### Screening crystals of space group Imm2 by formation energy

The target is a formation energy of -1.6163 eV/atom with a tolerance of 0.1000 eV/atom, among 16 crystals of space group Imm2. Calculations use PBEsol in SIESTA, one candidate at a time. From earlier calculations, the candidates have the following mean nearest-neighbour distances:

```
candidate    mean nearest-neighbour distance (Å)
Ge4Sn2Pb3C                                2.5978
Co3NiRuSi10                               2.3129
Zn2Hg2SnS5                                2.4361
CdWPb2O6                                  2.0488
KYNiO3                                    2.0295
GeSn8C                                    2.6445
Zn2CdHg2Te5                               2.7438
BaZn2Si2                                  2.7029
AlW2Mo2S8                                 2.3190
Zr3HfNbN5                                 2.2402
Al2InAs2P                                 2.4597
Si8GeC                                    2.2566
NbVO4                                     1.8604
Al3WN2                                    1.9944
GaIn2AsP2                                 2.4517
MgZn2O3                                   1.9740
```

In earlier results on crystals of space group Imm2, the formation energy was mostly higher for those with a larger mean nearest-neighbour distance. This trend guides the choice.

For Al2InAs2P, the first candidate, the calculated formation energy is -0.3771 eV/atom. Since the value exceeds the target, we pick CdWPb2O6, with a smaller mean nearest-neighbour distance of 2.0488 Å. Its result is -1.6552 eV/atom. The result meets the target, so this crystal ends the search.